Electron mean free path at 300 K of MoP (WC type) as a function of pressure

The question is which pressure brings the electron mean free path at 300 K of MoP (WC type) to 11.80 nm, within 0.04 nm. It is answered by PBEsol calculations carried out with the unnamed plane-wave code. Runs are available at 0, 2, 4 and 6 GPa and at no intermediate or further settings.

At 6 GPa, the first calculation gives 12.06 nm. The first run used a setting at one end of the available range, and the result was too high. Only settings on one side are therefore left, and 4 GPa was run next. It gave 11.79 nm. This meets the target within the tolerance. The search stops here, with two runs made in total. An interpolation between the runs gives about 4.07 GPa for exactly 11.80 nm.